Find the biaxial strain in the (001) plane at which Nb5VN3 (Cm) has a mean nearest-neighbour distance of 2.0982 Å, within 0.0009 Å. The runs use PET-MAD-S 1.6 in UPET 0.3.1. Runs are possible only at -1.5, -0.75, 0, +0.75 and +1.5 %.

We begin at +1.5 % and obtain 2.1070 Å. With the value too high and given that stretching a crystal usually moves its atoms apart, the search moves to +0.75 %. Result: 2.1024 Å. A linear estimate gives about +0.07 %. The nearest setting that can be run is 0 %. It gives 2.0980 Å. This is within the tolerance, and the search stops here, after three runs.